At what biaxial strain in the (111) plane does GaCo (CsCl type) attain a strain normal to the plane of -0.665 %, to within 0.090 %? Calculations with r2SCAN in the unnamed code are used to answer this. Calculations are available only at the following settings: -1.5, -0.75, +0.75 and +1.5 %.

The search begins at -1.5 %, where the result is 1.093 %.

So far the value is too high. It is known that a crystal that is stretched in a plane usually gets thinner across it. The search therefore moves to +0.75 %, and the result is -0.485 %.

The last step moved in the right direction but not far enough. The next run is therefore made further on, at +1.5 %, and gives -0.922 %.

The adjacent settings +0.75 % and +1.5 % enclose the target of -0.665 % between their results, and no further setting lies between them. Neither result is within the tolerance. The closest result is that of +0.75 %, -0.485 %, and a straight line between the two reaches the target near +1.06 %.